We look for an electron affinity of 1.293 eV, within 0.100 eV, among 13 single layers. Each candidate gets its own PBEsol calculation in the unnamed plane-wave code.

Below are the candidates with their band gap, taken from earlier calculations.

```
candidate     band gap (eV)
PbSO3                  3.73
SiGeP2                 1.63
BN                     4.64
Bi2Sb2Te4SeS           0.70
MoS2                   1.81
AlClO                  5.89
Sn2SeS                 0.98
CrI3                   1.28
BaIF                   4.20
MgTiO3                 3.54
HfTe2I2                1.06
LiNbCl6                2.21
Bi2Sb4Se9              0.50
```

Earlier work on single layers links band gap to electron affinity. A larger band gap mostly comes with a smaller electron affinity. The choice of candidates follows this.

PbSO3 is calculated first and gives 2.031 eV. Above target. We move to a larger band gap and calculate BN, at 4.64 eV. This gives 1.249 eV. The result matches the target within the tolerance. The search ends with this crystal after two runs.